### Finding a crystal with a chosen band gap among crystals that contain zinc

Among 12 crystals that contain zinc, we search for one with a band gap of 1.7 eV within 0.1 eV, calculating each candidate separately with LDA in FLEUR MaX-R8.1. All structures used here had first been relaxed with PBE. Below, the table lists the mean atomic mass of each candidate, which is already known.

```
candidate           mean atomic mass (u)
ZnAl4CdO8 (F-43m)                     30
MgZnO2 (Pmc2_1)                       30
Zn6AgAu (R-3m)                        87
Zn3HgS4 (P3m1)                        66
Zn2SeS (P3m1)                         60
Zn2Pb2TeSe3 (Fmm2)                   114
MgZn2CdO4 (P3m1)                      41
ZnGeN2 (P3m1)                         42
ZnGa2 (P4/mmm)                        68
ZnCd2Te3 (I-4m2)                     112
Mg3Zn5O8 (C2)                         33
ZnCdTe2 (P6_3mc)                     108
```

The next candidate was chosen using a trend from earlier results for crystals that contain zinc: a higher mean atomic mass mostly goes with a smaller band gap.

We start with MgZn2CdO4, which gives a band gap of 0.5 eV.

The result is below the target, so we choose a crystal with a lower mean atomic mass, namely ZnAl4CdO8 (30 u). It gives 3.0 eV.

The last two results give a linear estimate of about 36 u for the mean atomic mass. Among the candidates left, Mg3Zn5O8 is closest with 33 u, and its result is 1.6 eV.

This is within the tolerance, and the search ended after three runs with this crystal.